Setting the share of Sb replaced by As to obtain a target Debye temperature for Ga2SbP (P-4m2)

The task is to find the share of Sb replaced by As at which Ga2SbP (P-4m2) has a Debye temperature of 393.5 K, to within 3.0 K, using calculations with r2SCAN in the unnamed plane-wave code. The set of possible settings is fixed: runs can be made at 0, 33.3, 66.7 and 100 %, but not at any other value.

A first run at 0 % gives a value of 336.1 K. Run one took an extreme setting and fell short. Settings on one side are all that is left. Trying 66.7 % gives 373.6 K. We are closer now, but not yet there, so we continue in the same direction to 100 % and obtain 395.1 K. This meets the target of 393.5 K within the tolerance, and the search is complete.